We searched for the pressure that gave Cd3Br4F2 (I4/mmm) a lattice parameter c of 8.5695 Å, within 0.0200 Å. The calculations used PBE in CP2K. The answer had to come from runs at 0, 1.5, 3 and 4.5 GPa. Those were the only settings allowed.

First we tried 0 GPa. That gave 8.6025 Å. We had a value that was too high. The physics was clear: pressure usually shortens the lattice parameters. So 1.5 GPa came next. Its result was 8.5140 Å. The search ended without a match. 0 GPa and 1.5 GPa sat next to each other, and the target of 8.5695 Å lay between their results. Both missed the tolerance. 0 GPa was closer and gave 8.6025 Å. Straight-line interpolation placed the target near 0.6 GPa.